Band gap among crystals of three elements

Among 9 crystals of three elements, which has a band gap of 1.61 eV, within 0.09 eV? We calculate the band gap for one candidate after another with mBJ+SOC in VASP. All structures had been relaxed with PBE before these calculations were made. Each candidate's mean atomic mass, known in advance, is given below.

\begin{tabular}{lr}
\hline
candidate & mean atomic mass (u) \\
\hline
In2AsP (P-4m2) & 84 \\
ZnCdTe2 (P-4m2) & 108 \\
PbZrO3 (P4mm) & 69 \\
YHSe (P-6m2) & 56 \\
ZrHfO4 (P-4m2) & 56 \\
PbTiO3 (P4mm) & 61 \\
ZnCdSe2 (P-4m2) & 84 \\
CdZnS2 (P-4m2) & 60 \\
In2PN (P-4m2) & 69 \\
\hline
\end{tabular}

Earlier results for crystals of three elements show that those with a higher mean atomic mass mostly have a smaller band gap. This guides the choice of the next candidate.

For ZrHfO4, the first candidate, the calculation gives 5.30 eV.

The result exceeds the target. We therefore choose ZnCdTe2, whose mean atomic mass is higher (108 u), and obtain 1.64 eV.

This crystal is the one sought, and the search ends.